Question: at which pressure does the lattice parameter b of Ni4SiGe3 (Pm) reach 3.419 Å, within 0.002 Å? The answer is obtained from PBE calculations in SIESTA. Calculations are available only at 0, 1.5, 3 and 6 GPa.

Starting at 0 GPa, the value obtained is 3.455 Å.

It is known that pressure usually shortens the lattice parameters. As the value so far is too high, the search continued with 1.5 GPa. The result was 3.419 Å.

This is within the tolerance of the target, and the search ends.